Which of the crystals of two elements meets a target minimum optical phonon frequency

Target: a minimum optical phonon frequency of 53.0 cm⁻¹, within 7.0 cm⁻¹. Candidates: 10 crystals of two elements. Method: AM05 in VASP, one candidate per run.

From earlier calculations, the candidates have the following volumes per atom:

```
candidate,structure,volume per atom (Å³)
HfNb3,P4/mmm,18.6
GeS,R3m,19.5
InAu2,I4/mmm,18.7
Li2S,antifluorite,15.4
AuPd,P4/mmm,15.6
LaAu2,P6/mmm,23.1
CuRh3,Pmmm,13.0
SiGe,P-6m2,21.3
CaF2,fluorite,13.5
CoSi,P2_13,10.5
```

Within crystals of two elements, earlier results indicate that the minimum optical phonon frequency is mostly lower where the volume per atom is larger. This guides which candidate comes next.

The search starts with GeS, which gives 103.3 cm⁻¹. Since the result lies above the target, SiGe comes next, with a larger volume per atom of 21.3 Å³. Its value is 69.7 cm⁻¹. A straight line through the last two results puts the target at a volume per atom of about 22.2 Å³. Of the remaining candidates, LaAu2 comes nearest, at 23.1 Å³, and gives 57.8 cm⁻¹. This is the crystal the search was looking for.